Finding a crystal with a set density of states near the Fermi level among crystals of space group Pm-3n

Which of 12 crystals of space group Pm-3n has a density of states near the Fermi level of 0.45 states/eV per atom, within 0.05 states/eV per atom? The search answers this by calculating one candidate at a time with PBEsol in FLEUR MaX-R8.1. These calculations start from structures relaxed with r2SCAN. The mean atomic mass is known for all candidates. The table lists it.

| candidate | mean atomic mass (u) |
|---|---|
| Ti3Sb | 66 |
| GaMo3 | 89 |
| Ti3Au | 85 |
| Ta3Ir | 184 |
| V3Ge | 56 |
| Nb3Al | 76 |
| V3Sb | 69 |
| Cr3Rh | 65 |
| V3Pb | 90 |
| Ta3Pd | 162 |
| Nb3Ir | 118 |
| Ti3Pt | 85 |

Within crystals of space group Pm-3n, the density of states near the Fermi level is mostly lower where the mean atomic mass is higher. This rule from earlier results directs the search. The first candidate is Nb3Al. Its density of states near the Fermi level comes out as 1.57 states/eV per atom. The result is too high. So the search turns to a higher mean atomic mass. The choice is Ta3Pd, at 162 u. Its result is 1.08 states/eV per atom. This is above the target. The next crystal is Ta3Ir, whose mean atomic mass of 184 u is higher. It gives 0.44 states/eV per atom. This is within the tolerance. This crystal is the one sought.